Matching a wanted volume per atom among crystals of space group Cm

Among 15 crystals of space group Cm, we look for one with a volume per atom of 16.46 Å³, within 0.60 Å³. The volume per atom is calculated with r2SCAN in the unnamed code for one candidate after another.

Each candidate's mean atomic mass is already available. The table below collects these values.

\begin{tabular}{lr}
\hline
candidate & mean atomic mass (u) \\
\hline
GaB5Sb2As4 & 56 \\
Ba2Sr2CaO5 & 57 \\
Sc2Ga3InN6 & 41 \\
YAlGaN3 & 38 \\
AlGa3Sb3As & 85 \\
Ga3In4AsP6 & 66 \\
Si4GeSn3 & 68 \\
GeSn2TeSe3 & 96 \\
Sn4TeSe2S5 & 77 \\
Ga6As3P2N & 60 \\
Zn3Al3Sb2AsSe3 & 69 \\
TaV2MoO8 & 42 \\
Al4AsP3 & 34 \\
GaInP2 & 62 \\
V2Mo2Si7Ge & 47 \\
\hline
\end{tabular}

A useful guide comes from earlier results for crystals of space group Cm. Those with a higher mean atomic mass mostly have a larger volume per atom, so we pick candidates with this in mind.

We begin with Ga6As3P2N, for which the calculation gives 19.74 Å³. The value lies above the target. Moving to a lower mean atomic mass, we calculate V2Mo2Si7Ge, whose mean atomic mass is 47 u, and get 13.20 Å³. By a straight-line estimate, we want a mean atomic mass of about 53 u. The remaining candidate closest to this is GaB5Sb2As4, at 56 u, and it gives 16.53 Å³. This value is within the tolerance, so this crystal is the one we wanted.